**Searching crystals that contain selenium for a wanted band gap**

The question: which of 15 crystals that contain selenium has a band gap of 4.3 eV, within 0.1 eV? The band gap is calculated with G0W0@PBE in ABINIT, one candidate at a time. The geometries come from an earlier relaxation with PBEsol. We already know the mean atomic mass of every candidate. It is listed below:

| candidate | structure | mean atomic mass (u) |
|---|---|---|
| RuSe2 | Pnnm | 86.34 |
| RbAu3Se2 | P-3m1 | 139.05 |
| MgCd2SeS2 | P3m1 | 65.37 |
| K2Se | antifluorite | 52.39 |
| MgCd2Te2Se | P3m1 | 97.22 |
| Ca3Te2Se | P-6m2 | 75.73 |
| CdSe | wurtzite | 95.69 |
| Ba3SeS2 | P-6m2 | 92.51 |
| RbAuSe | Cmcm | 120.47 |
| Mg2HgTe2Se | P3m1 | 97.23 |
| Li2Se | antifluorite | 30.95 |
| SrSe | rock salt | 83.30 |
| Zn2SeS | P-4m2 | 60.45 |
| ZnSe | wurtzite | 72.18 |
| Mg2SeS | P-4m2 | 39.91 |

Earlier results for crystals that contain selenium show a trend. Those with a higher mean atomic mass mostly have a smaller band gap. We use this to guide the choice. The first candidate is RbAu3Se2. Its band gap comes out as 1.5 eV. The result is too low. ZnSe has a lower mean atomic mass, namely 72.18 u. It comes out at 2.2 eV. The last result is too low. So the next candidate has a lower mean atomic mass: Li2Se, at 30.95 u. It gives 4.5 eV. The linear estimate from the last two results is a mean atomic mass of about 34.54 u. Among the remaining candidates, Mg2SeS is nearest, with 39.91 u. The result is 4.4 eV. This is the crystal we were looking for. Its result matches the target, 4.3 eV.